The question is at which biaxial strain in the (11-20) plane the density of SiGe (P6_3mc) reaches 4.196 g/cm³, within 0.010 g/cm³, and Tersoff calculations in LAMMPS 22 Jul 2025 are used to find it. Only -4.5, -3, -1.5 and 0 % are available as settings for the runs.

The search begins at 0 %, which gives 3.931 g/cm³. At this point the result is too low. We know that stretching a crystal usually lowers its density, so the search moves to -3 %, and that run gives 4.104 g/cm³. Drawing a straight line through the two most recent points puts the target near -4.6 %, so the next run is at -4.5 %, the closest setting available, and it yields 4.192 g/cm³. The result is within the tolerance, which ends the search after three runs.